It is to be determined which of 9 crystals that contain selenium reaches a band gap of 1.2 eV, with a tolerance of 0.1 eV. The calculations are run one candidate at a time in GPAW 26.7.0, with HSE06@PBE. The crystal structures had been relaxed with PBE+D3(BJ) before these calculations. Known values of mean atomic mass for all candidates are given in the following table.

| candidate | structure | mean atomic mass (u) |
|---|---|---|
| Ga2In2TeSe3 | Cm | 91.70 |
| HfSn3SeS7 | P3m1 | 69.83 |
| SeO3 | C2/m | 31.74 |
| WMo3Se4S4 | Pm | 76.32 |
| Ga4GeSe8 | C2/m | 75.64 |
| WTeSe | P-3m1 | 130.14 |
| Al3GaIn4Se5S3 | Pm | 68.81 |
| WSe2 | P6_3/mmc | 113.93 |
| Se2S7 | P1 | 42.48 |

Previous calculations on crystals that contain selenium mostly show a smaller band gap for those with a higher mean atomic mass. The search was guided accordingly.

1. The search is started with HfSn3SeS7. Its band gap is found to be 1.4 eV.
2. Since the value is too high, a higher mean atomic mass is looked for. WMo3Se4S4 (76.32 u) is chosen and gives 1.2 eV.

The search is complete at this point. The crystal sought is this one, found after two runs.